# Which of the crystals that contain aluminium has the wanted band gap

Calculations in Quantum ESPRESSO 7.5 with PBE give the band gap of one candidate at a time. The search covers 11 crystals that contain aluminium. The target is 1.028 eV, within 0.100 eV. Before these calculations, the crystal structures had been relaxed with another method, PBEsol.

We already have the mean atomic mass for all candidates:

| candidate | mean atomic mass (u) |
|---|---|
| LaAl2Ga5O12 (R3) | 37 |
| AlPO4 (P3_121) | 20 |
| Al3SbAsP (P3m1) | 51 |
| Ti3TaAl8 (Imm2) | 45 |
| Al6SbAs3P2 (Cm) | 48 |
| Al8CoCu3 (C2) | 39 |
| Ga3AlN4 (R3m) | 37 |
| Al4CuPt (I422) | 61 |
| Al2InN3 (P3m1) | 35 |
| La2ScAlO6 (P4/mmm) | 45 |
| Al2Ga4P3N3 (P3m1) | 39 |

Earlier results for crystals that contain aluminium show a trend. Those with a higher mean atomic mass mostly have a smaller band gap. This guides the choice. The search begins with La2ScAlO6. It gives 2.954 eV. The value is above the target. Next is Al4CuPt, with a higher mean atomic mass of 61 u. It gives 0.000 eV. Draw a straight line through the last two results. It reaches the target near a mean atomic mass of 55 u. The closest remaining candidate is Al3SbAsP (51 u), which gives 0.538 eV. The value is below the target. Next is Al6SbAs3P2, with a lower mean atomic mass of 48 u. It gives 1.231 eV. After four runs, no match has turned up. The guiding rule, together with these results, places the wanted mean atomic mass between 48 u and 51 u. No candidate left to try lies inside that window. Of all the crystals computed, Al6SbAs3P2 came nearest, with 1.231 eV.